Search for the biaxial strain in the (001) plane that gives ZnSe (zinc blende) the wanted minimum direct gap

Calculations with PW91 (FLEUR MaX-R8.1) were used to establish which biaxial strain in the (001) plane brings the minimum direct gap of ZnSe (zinc blende) to 1.036 eV, with a tolerance of 0.004 eV. Before these calculations, the structures had been relaxed with PBE. At -1, -0.5, 0, +0.5 and +1 %, and at no other setting, runs could be performed.

The first run, at 0 %, gives 1.117 eV. Because the value is too high and one point alone gives no direction, the next run is placed at -0.5 %. It yields 1.121 eV.

Since the result moved the wrong way, +0.5 % is tried next, which lies on the other side and gives 1.075 eV. The linear estimate based on the last two runs is about +1.35 %. Running at the nearest available setting, +1 %, yields 1.035 eV. The result meets the target of 1.036 eV within the tolerance, which ends the search.